The target is a band gap of 1.490 eV for GaSBr (single layer), with a tolerance of 0.009 eV. We vary the biaxial strain in its plane and compute each setting with PBEsol in GPAW. Runs are possible only at -0.5, 0, +0.5 and +1 %, and the search therefore stays within this set.

The first run, at 0 %, gives 1.380 eV. Too low. A single run gives no direction, so we add a run at -0.5 %, which yields 1.319 eV. A straight line through the last two runs reaches the target at about +0.90 %. The nearest available setting is +1 %, and it gives 1.496 eV. This is close enough to the target of 1.490 eV, and the protocol ends after three runs.